We search 8 crystals that contain aluminium for a minimum direct gap of 3.5 eV, allowing 0.1 eV. The minimum direct gap of each candidate is computed separately with WC in GPAW 26.7.0. Structures used here come from earlier relaxations with r2SCAN.

The mean atomic masses of the candidates, known in advance, are:

| candidate | mean atomic mass (u) |
|---|---|
| Na3AlF6 (Fm-3m) | 20.99 |
| AlGaInAs3 (Cm) | 72.72 |
| Al2Ga6AsP7 (P3m1) | 47.75 |
| AlGaAg2Se4 (I-4) | 78.54 |
| Al2GaInSb4 (P-4m2) | 90.69 |
| Sc3AlInN5 (Cm) | 34.67 |
| Al2Se2S (Imm2) | 48.79 |
| Al2Se3 (I4_1md) | 58.18 |

Among crystals that contain aluminium, a higher mean atomic mass has mostly gone with a smaller minimum direct gap in earlier results, and the search uses this as a guide.

First, AlGaInAs3: the result is 0.5 eV. The value is short of the target, so we pick Sc3AlInN5, whose mean atomic mass is lower at 34.67 u. The calculation gives 1.7 eV. Too low. The next choice is Na3AlF6, whose mean atomic mass of 20.99 u is lower, and its result is 6.2 eV. The search ends without a match. From the results so far and the rule that guided the search, the wanted crystal should have a mean atomic mass between 20.99 u and 34.67 u, but none of the untried candidates lies in that range. The closest result was that of Sc3AlInN5, at 1.7 eV.